# Setting the mean nearest-neighbour distance of HgCdSe2 (P3m1) through the choice of biaxial strain in the (0001) plane

Calculations with r2SCAN in GPAW 26.7.0 determine at which biaxial strain in the (0001) plane the mean nearest-neighbour distance of HgCdSe2 (P3m1) reaches 2.660 Å within 0.001 Å. The accessible settings are limited to -1, -0.5, 0, +0.5 and +1 %.

The calculation at 0 % comes first and gives 2.664 Å. The current value is too high, and stretching a crystal usually moves its atoms apart. Accordingly, -0.5 % is tried next and yields 2.659 Å. This meets the target within tolerance, which ends the search. Interpolation between the runs places exactly 2.660 Å at about -0.400 %.